# Tuning the basal-plane lattice thermal conductivity at 300 K of GeO2 (rutile) through the pressure

To find the pressure at which GeO2 (rutile) attains a basal-plane lattice thermal conductivity at 300 K of 47.12 W/(m K), within 1.00 W/(m K), we performed a series of PET-OMat-S calculations with UPET. Since runs are possible only at 0, 4, 8 and 16 GPa, the answer is restricted to these values.

At 0 GPa, the initial run gives 26.93 W/(m K).

The opening run used an extreme setting and fell short of the target. This left settings on only one side to test, so 8 GPa was tried next and yielded 38.31 W/(m K).

The straight line defined by the last two results crosses the target at approximately 14.2 GPa, so the next run was made at 16 GPa, the nearest available setting. It yields 46.92 W/(m K).

The result is thus within the tolerance, and the search concluded after three runs in total.

The runs described above are summarized in the following table in the sequence in which they were made.

```
pressure (GPa),basal-plane lattice thermal conductivity at 300 K (W/(m K))
0,26.93
8,38.31
16,46.92
```